# Crystals of space group I-42m with a chosen minimum direct gap

Here we look for a crystal among 12 crystals of space group I-42m with a minimum direct gap of 1.112 eV, within 0.100 eV, calculating the minimum direct gap with PBE0 in VASP candidate by candidate. Each crystal structure had first been relaxed with r2SCAN, and these calculations build on that. For every candidate, the mean atomic mass is known in advance. Here it is:

```
candidate	mean atomic mass (u)
GaInAu2S4	88
CdCu2GeSe4	79
CdCu2SnSe4	84
GaInCu2S4	55
Al4AsP3	34
In4AsP3	78
Al2SnPbO6	48
TiAl2PbO6	41
ZrAl2PbO6	45
Zr2HfTiO8	45
Li2GaInS4	41
GaInAg2S4	66
```

For crystals of space group I-42m, earlier results point to a simple pattern: the mean atomic mass and the minimum direct gap tend to move in opposite directions. A higher mean atomic mass mostly means a smaller minimum direct gap, and the choice follows from that.

The first crystal calculated is Al2SnPbO6. Its minimum direct gap is 3.385 eV.

Too high. Moving to a higher mean atomic mass, the next choice is In4AsP3 (78 u), which yields 1.755 eV.

To bring the value down, a crystal with a higher mean atomic mass is needed. GaInAu2S4, with a mean atomic mass of 88 u, gives 1.108 eV.

That is close enough to 1.112 eV, which makes this the crystal the search was after.